For ScAlO3 (C2/m), the aim is an in-plane stress of 5.0 GPa, within 0.5 GPa. The question is what biaxial strain in the (001) plane gets there, and PBE calculations in CP2K 2026.2 answer it. Runs are possible at -1.6, -0.8, +0.8 and +1.6 %, and at no other settings.

At -1.6 %, the starting point, the result is -5.5 GPa. The result so far is too low, and physics points the way: more stretching needs more tensile stress. Moving accordingly to -0.8 % gives -2.7 GPa.

By a linear estimate from the last two runs, the target lies near +1.40 %. The run at +1.6 %, the nearest setting available, gives 5.0 GPa. That is within the tolerance, so the search ends after three runs.

All the runs mentioned so far appear in the table below, listed in the order in which they were made.

| strain (%) | in-plane stress (GPa) |
|---|---|
| -1.6 | -5.5 |
| -0.8 | -2.7 |
| 1.6 | 5.0 |